The aim of this search is to find the strain along [010] under uniaxial stress at which the density of Ni3PtSi4 (Cmc2_1) reaches 7.899 g/cm³, within 0.004 g/cm³. Each run is a WC calculation in SIESTA. Runs are available only at the following settings: -1.6, -0.8, 0, +0.8 and +1.6 %.

The starting point is -0.8 %, and the result there is 7.875 g/cm³.

The current result is too low. Since stretching a crystal usually lowers its density, the next setting is chosen on the side that corrects this, which is -1.6 %. It gives 7.897 g/cm³.

This result is within the tolerance, so the search ends here.